### Selecting from crystals of space group Imma that contain oxygen by band gap

In this example we search 12 crystals of space group Imma that contain oxygen for a band gap of 0.5 eV, allowing 0.1 eV, and we calculate the band gap of one candidate at a time with PBE in Quantum ESPRESSO.

From earlier calculations we already know the formation energy of each candidate, as listed in the following table.

```
candidate,formation energy (eV/atom)
La2HfTiO7,-3.4324
ScZnGaO4,-2.2998
In2CO,0.0765
In2SiGeO7,-1.8518
LiNbFeO4,-2.0471
VCrO4,-2.1445
TiMnZnO4,-2.0856
SrPbO3,-1.7063
LaGaO3,-2.6369
Zr2CO,-1.7861
GaInCuO4,-1.2436
LaYZr2O7,-3.4920
```

Our choice is guided by earlier results for crystals of space group Imma that contain oxygen, in which a higher formation energy mostly went along with a smaller band gap.

Our first choice is La2HfTiO7, for which we obtain 3.1 eV. As the last result is too high, we pick SrPbO3, whose formation energy of -1.7063 eV/atom is higher, and find 0.5 eV. That falls within the tolerance, so the search ends here with this crystal after two runs.